### Screening crystals that contain magnesium for a given band gap

Which of these 14 crystals that contain magnesium comes to a band gap of 1.81 eV, within 0.10 eV? Each is calculated in turn with LDA using GPAW 26.7.0. Each crystal structure had been relaxed with rev-vdW-DF2 beforehand. Below, the mean atomic mass is listed for each candidate. These values are already known.

```json
[
  {"candidate": "MgPbSeS", "structure": "Pm", "mean atomic mass (u)": 86},
  {"candidate": "MgSi2GeO6", "structure": "R3", "mean atomic mass (u)": 25},
  {"candidate": "MgGeO2", "structure": "C2/m", "mean atomic mass (u)": 32},
  {"candidate": "MgGeSn2O6", "structure": "R3", "mean atomic mass (u)": 43},
  {"candidate": "MgSnO2", "structure": "P4/nmm", "mean atomic mass (u)": 44},
  {"candidate": "MgGe2Sn3O6", "structure": "P4mm", "mean atomic mass (u)": 52},
  {"candidate": "MgSn2S3", "structure": "P4/nmm", "mean atomic mass (u)": 60},
  {"candidate": "MgGe2SnO4", "structure": "Cm", "mean atomic mass (u)": 44},
  {"candidate": "MgTiO3", "structure": "R-3", "mean atomic mass (u)": 24},
  {"candidate": "MgGeF4", "structure": "Pmn2_1", "mean atomic mass (u)": 29},
  {"candidate": "MgHf2GeO6", "structure": "R3", "mean atomic mass (u)": 55},
  {"candidate": "MgGeSn2O4", "structure": "Cm", "mean atomic mass (u)": 50},
  {"candidate": "MgCl2", "structure": "CdI2 type", "mean atomic mass (u)": 32},
  {"candidate": "MgSn2O3", "structure": "P4/nmm", "mean atomic mass (u)": 52}
]
```

Earlier results for crystals that contain magnesium show that those with a higher mean atomic mass mostly have a smaller band gap. This guides the choice among the candidates. The calculation for MgTiO3, the first candidate, gives 3.51 eV. The result is above the target. We turn to MgSnO2, whose mean atomic mass is higher at 44 u, and obtain 1.75 eV. After two runs, MgSnO2 gives 1.75 eV and meets the target.